Which of 9 crystals that contain scandium has a density of 4.618 g/cm³, within 0.070 g/cm³? The density was calculated with vdW-DF-C09 in SIESTA, one candidate at a time.

Below are the candidates with their mean atomic mass, a property known in advance.

| candidate | structure | mean atomic mass (u) |
|---|---|---|
| La2ScAlO6 | R-3 | 44.6 |
| Sc2BiSbS4 | C2 | 68.6 |
| ScIn3 | Cu3Au type | 97.4 |
| YSc2Al2N5 | I4mm | 30.3 |
| ScNbP2Br2 | Pm | 59.9 |
| Sc3In | Cu3Au type | 62.4 |
| Mg2ScTaO6 | Fm-3m | 37.1 |
| ScGa3 | Cu3Au type | 63.5 |
| ScAl3 | Cu3Au type | 31.5 |

Earlier results for crystals that contain scandium show that those with a higher mean atomic mass mostly have a higher density. This guides the choice of the next candidate.

1. A first calculation for ScNbP2Br2 yields a density of 4.373 g/cm³.
2. That is too low, so a crystal with a higher mean atomic mass comes next: ScGa3, with a mean atomic mass of 63.5 u. It gives 6.231 g/cm³.
3. Above the target, so the search turns to a lower mean atomic mass. For Sc3In, with a mean atomic mass of 62.4 u, the result is 4.664 g/cm³.

So this is the crystal we were after, and no further candidates need checking.